Searching crystals that contain zinc for a given volume per atom

Task: search 10 crystals that contain zinc for a volume per atom of 9.4 Å³ within 0.7 Å³, running PBEsol in Quantum ESPRESSO for one candidate at a time. The table below lists the mean atomic mass of each candidate, known in advance.

| candidate | structure | mean atomic mass (u) |
|---|---|---|
| Zn2CdO3 | P31m | 48.53 |
| Zn4HgS5 | R3m | 62.24 |
| Zn3CdTe4 | Cm | 102.37 |
| ZnCdCu4Ge2Te8 | C2 | 99.88 |
| ZnNi3 | Cu3Au type | 60.36 |
| MgZn2O3 | I4/mmm | 33.84 |
| HfZnAu2S4 | I-42m | 95.76 |
| Mg2ZnTe3 | I-4m2 | 82.80 |
| SrZnNF | P4/nmm | 46.50 |
| BaZnF4 | R-3m | 46.45 |

Guide: in earlier results for crystals that contain zinc, the volume per atom is mostly larger where the mean atomic mass is higher. First, HfZnAu2S4. Its volume per atom comes out as 21.7 Å³. To bring the value down, we choose a lower mean atomic mass. Zn4HgS5 has 62.24 u and gives 20.3 Å³. Since the value is too high, MgZn2O3 follows, its mean atomic mass being lower at 33.84 u. It yields 9.6 Å³. This crystal meets the tolerance and ends the search.